At which biaxial strain in the (001) plane does the mean nearest-neighbour distance of GeBiSbTe4 (C2/m) come to 2.981 Å, within a tolerance of 0.001 Å? This is established through calculations with PBEsol using VASP. Only the settings -2.4, -1.6, -0.8 and 0 % are accessible to calculation.

The search begins at -2.4 %, where the result is 2.968 Å. It is known that stretching a crystal usually moves its atoms apart. As the value at this stage is too low, the search proceeds to -1.6 %, which gives 2.974 Å.

A linear estimate based on the last two results places the target near -0.67 %. The run is therefore made at -0.8 %, the closest available setting, and yields 2.980 Å. This agrees with the target within the tolerance, so no further calculation is required.

The runs described above are listed in the following table in the order in which they were carried out.

| strain (%) | mean nearest-neighbour distance (Å) |
|---|---|
| -2.4 | 2.968 |
| -1.6 | 2.974 |
| -0.8 | 2.980 |